We seek the share of Ca replaced by Zn for which the Debye temperature of CaO (rock salt) equals 651.9 K within 8.0 K. The calculations are done with PET-OMAD-S using UPET 0.3.1. The set of possible settings was limited to 0, 25, 75 and 100 %.

A first calculation at 75 % returns 569.7 K. The value falls short of the target. A second run at 100 % is needed to find the direction. It yields 500.2 K.

A linear estimate from the last two points puts the target near 45 %. We run at 25 %, the closest setting available. The result is 609.8 K. Moving further in the same direction, we run at 0 %. It returns 650.2 K. The result is within the tolerance. No further runs are needed.